### Finding the pressure that gives La2MgBiO6 (R-3) a desired lattice parameter a

Calculations with PET-MAD-S 1.6 in UPET are used to determine the pressure at which La2MgBiO6 (R-3) reaches a lattice parameter a of 5.795 Å, allowing a deviation of 0.007 Å. Calculations are available only at 0, 4, 8 and 12 GPa, so the answer can be given only in terms of these settings.

The first run, at 12 GPa, gives 5.756 Å. The value obtained so far is too low, and since pressure usually shortens the lattice parameters, the next run was placed at 4 GPa, which gave 5.836 Å. From a straight line through the last two results, the target should be reached at about 8.1 GPa, and the run at the nearest available setting, 8 GPa, yields 5.794 Å. With this value inside the tolerance, the search is complete, having taken three runs in total.